The strain along [110] under uniaxial stress is sought at which AlAgTe2 (I-42d) has a uniaxial stress of 0.41 GPa within 0.08 GPa. Each run is a PBEsol calculation in the unnamed plane-wave code. Settings other than -1.6, -0.8, +0.8 and +1.6 % are not available.

At +1.6 %, the first result is 0.77 GPa.
So far the value is too high, and more stretching needs more tensile stress. This points to −0.8 %, which gives −0.40 GPa.
The last two runs, joined by a straight line, reach the target at about +0.86 %. The run at +0.8 %, the nearest setting, yields 0.39 GPa.
This meets the target within the tolerance, and no further runs are needed.

All runs described above, in order of execution:

| strain (%) | uniaxial stress (GPa) |
|---|---|
| 1.6 | 0.77 |
| −0.8 | −0.40 |
| 0.8 | 0.39 |